Problem: among 11 sheets that contain iodine, find one with an electron affinity within 0.070 eV of 4.520 eV. Method: PBE, in VASP, calculating one candidate after another. The table below lists the band gap for each candidate, taken from earlier calculations.

```
candidate  band gap (eV)
CrI2Cl              1.24
YBiI6               3.02
SbI3                2.22
ZnGeI6              0.42
BiI3                2.58
Cd2PI               0.60
MgSnI6              1.05
CdSnI4              1.89
CrI3                1.30
CrIO                0.23
VIBrO               0.67
```

Since earlier results for sheets that contain iodine show the electron affinity mostly falling as the band gap rises, we choose candidates with this in mind.

Our first choice is BiI3, which gives 4.023 eV. The result is below the target. The next candidate should have a smaller band gap, so we take CdSnI4 (1.89 eV) and obtain 3.938 eV. This goes against our rule of thumb: CdSnI4 lies further from the target. Clearly the band gap does not decide everything, and the search goes on. We are below the target, so we move to MgSnI6, with a smaller band gap of 1.05 eV. Its result is 5.361 eV. From a straight line through the last two results we estimate a band gap of 1.55 eV. The nearest candidate left is CrI3, with 1.30 eV, giving 4.495 eV. We have found the crystal we were looking for, which ends the search.